In this example we had 10 crystals of three elements and wanted to find one with a minimum direct gap of 1.621 eV, within 0.200 eV. We calculated the minimum direct gap with HSE06@PBE in GPAW 26.7.0, one candidate at a time. Before these calculations, the crystal structures had been relaxed with PBEsol.

Before starting, we collected the known mean atomic mass of each candidate in a table.

```
candidate,mean atomic mass (u)
Al5InSb6 (Pmm2),81.7
Sn2As2O7 (P2_1/c),45.4
MgHgS2 (P-4m2),72.3
BeSO4 (I-4),17.5
CaSnF4 (R-3m),39.1
Si3SnO8 (C2/m),27.6
Zr3Hf3N8 (R-3m),65.8
Ga3In2P5 (C2),59.4
Na2MoO4 (spinel),29.4
Zn5CdO6 (R3),44.6
```

Our choice was guided by earlier results for crystals of three elements. In those, a higher mean atomic mass had mostly come with a smaller minimum direct gap.

The first candidate was Zn5CdO6, and its minimum direct gap came out as 2.171 eV. We were above the target. Following the rule of thumb, we tried Sn2As2O7, whose mean atomic mass of 45.4 u is higher. The result was 3.261 eV. The result for Sn2As2O7 moved away from the target, against the rule of thumb. So the mean atomic mass was not all that mattered. We continued the search. We were above the target. Following the rule of thumb, we tried Zr3Hf3N8, whose mean atomic mass of 65.8 u is higher. The result was 2.044 eV. We drew a straight line through the last two results. It reached the target at a mean atomic mass of about 72.9 u, so we took MgHgS2, the closest remaining candidate at 72.3 u. It gave 2.123 eV. Here the rule of thumb failed: the result for MgHgS2 was further from the target than before. Other things besides the mean atomic mass played a part, so we went on. We were above the target. Following the rule of thumb, we tried Al5InSb6, whose mean atomic mass of 81.7 u is higher. The result was 1.746 eV. That was close enough, and we had found the crystal we were after.